Among 10 films with (110) faces, one with a surface energy of 0.37 J/m², within 0.09 J/m², is sought. The surface energy is calculated for one candidate at a time at the PET-OMat-S+D3(BJ) level with UPET 0.3.1.

The mean nearest-neighbour distance of each candidate, as known from earlier calculations, is listed in the following table.

```
candidate	crystal structure	film	mean nearest-neighbour distance (Å)
CdS(110)	zinc blende	10.5 Å	2.5048
In2Ge2O7(110)	C2/m	5.3 Å	1.8377
CsCl(110)	rock salt	17.5 Å	3.4341
LuNiP(110)	half-Heusler	10.2 Å	2.4328
CaB6(110)	Pm-3m	14.7 Å	1.8445
HfSiO4(110)	I4_1/amd	11.7 Å	1.7197
InAgSe2(110)	I-42d	4.3 Å	2.5643
GaN(110)	zinc blende	9.5 Å	1.9160
MgSiN2(110)	I-42d	9.8 Å	1.8005
GaP(110)	zinc blende	5.8 Å	2.3433
```

The choice of candidates is guided by earlier results for films with (110) faces, in which those with a larger mean nearest-neighbour distance mostly show a lower surface energy. CaB6(110) is calculated first and gives 3.19 J/m². A larger mean nearest-neighbour distance is sought next because the value is too high, and InAgSe2(110), with a mean nearest-neighbour distance of 2.5643 Å, gives 0.41 J/m². This crystal is therefore the one sought, and the search was ended after two runs.